Using PBEsol in the unnamed code, we calculate the work function of 11 films with (10-10) faces that contain tellurium, one at a time, until we find one at 4.55 eV within 0.05 eV. From earlier calculations, we already know the mean nearest-neighbour distance of each candidate. The table below lists these values.

| candidate | crystal structure | film | mean nearest-neighbour distance (Å) |
|---|---|---|---|
| Sc9In7Ag2Te18(10-10) | – | 11 Å, Ag at the surface | 2.8253 |
| Pt2TeS(10-10) | – | 7 Å, S at the surface | 2.6394 |
| Sc9In7Tl2Te18(10-10) | – | 11 Å, Tl at the surface | 2.8725 |
| Pt2TeSe(10-10) | – | 7 Å, Se at the surface | 2.6959 |
| Pd3PtTe2Se2(10-10) | – | 7 Å, Se at the surface | 2.6600 |
| PtTeSe(10-10) | P-3m1 | 17.0 Å | 2.5752 |
| RhTe2(10-10) | CdI2 type | 10.2 Å | 2.5723 |
| Ge2TeS(10-10) | – | 7 Å, S at the surface | 2.6713 |
| PtTe(10-10) | – | 7 Å, Te at the surface | 2.7408 |
| Pd2Te3(10-10) | R-3 | 8.1 Å | 2.6136 |
| Sn3Te2S(10-10) | P-3m1 | 11.2 Å | 2.8852 |

For films with (10-10) faces that contain tellurium, earlier results point to an opposite trend: a larger mean nearest-neighbour distance mostly means a smaller work function. That trend guides our choice.

The search opens with Sc9In7Tl2Te18(10-10), whose calculated work function is 3.66 eV. The value lies below the target, so we turn to Pt2TeSe(10-10), whose mean nearest-neighbour distance of 2.6959 Å is smaller. It comes out at 5.21 eV. A linear estimate from the last two results suggests a mean nearest-neighbour distance of roughly 2.7711 Å. PtTe(10-10), with 2.7408 Å, is the nearest candidate left, and its result is 4.57 eV. PtTe(10-10) meets the target with 4.57 eV, after three runs.